The aim is to find the pressure at which the basal-plane thermal expansion coefficient at 300 K of YB2 (P6/mmm) reaches 6.23 ×10⁻⁶/K, within 0.60 ×10⁻⁶/K. This is determined with PET-OMAD-S calculations in UPET. Runs are available at 0, 4, 8 and 12 GPa and at no intermediate or further settings.

Starting at 0 GPa, the calculated value is 7.93 ×10⁻⁶/K. With the first run at the edge of the range giving too high a value, the search could only move in one direction. 4 GPa was therefore used next and gave 4.82 ×10⁻⁶/K. The target of 6.23 ×10⁻⁶/K lies between the results for 0 GPa and 4 GPa, which are neighbouring settings, but neither result is within the tolerance. The closest is 4 GPa, with 4.82 ×10⁻⁶/K. A straight line between the two results reaches the target at about 2.2 GPa.